## Tuning the density of SiGe (zinc blende) by biaxial strain in the (001) plane

Calculations with PBE, done in CP2K, are used to find the biaxial strain in the (001) plane at which the density of SiGe (zinc blende) comes to 3.720 g/cm³, within a tolerance of 0.007 g/cm³. For reference, the available settings are -1.5, -0.75, 0, +0.75 and +1.5 %, and no others.

A first run is made at -1.5 %. The result is 3.870 g/cm³. The current value is too high. From physics, stretching a crystal usually lowers its density, so the search steps to 0 %. This gives 3.794 g/cm³. A linear estimate from the last two runs puts the target near +1.46 %. The closest setting that can be used is +1.5 %, and it gives 3.721 g/cm³. This lies within the tolerance, so the search ends after three runs.